# Looking through crystals with the rock-salt structure that contain oxygen for the target maximum atomic spin moment

Task: among 9 crystals with the rock-salt structure that contain oxygen, locate one whose maximum atomic spin moment lies within 0.2 μB of 6.5 μB. Each candidate gets its own PBE calculation in VASP.

For each candidate, the volume per atom is already known from earlier calculations. The table collects these values.

| candidate | volume per atom (Å³) |
|---|---|
| CoO | 9.550 |
| NiO | 9.347 |
| EuO | 16.163 |
| SmO | 15.963 |
| TbO | 14.482 |
| NdO | 15.952 |
| FeO | 10.005 |
| MnO | 10.992 |
| VO | 9.608 |

Among crystals with the rock-salt structure that contain oxygen, a larger volume per atom mostly goes with a larger maximum atomic spin moment, according to earlier results. The search uses this to pick candidates.

We begin the search at CoO, which yields 2.5 μB.

We need a higher value and turn to SmO, with a larger volume per atom of 15.963 Å³. It returns 5.5 μB.

That is too low, so we move to a crystal with a larger volume per atom: EuO, at 16.163 Å³. It gives 6.6 μB.

We stop at EuO, whose value of 6.6 μB meets the target. The search takes three runs.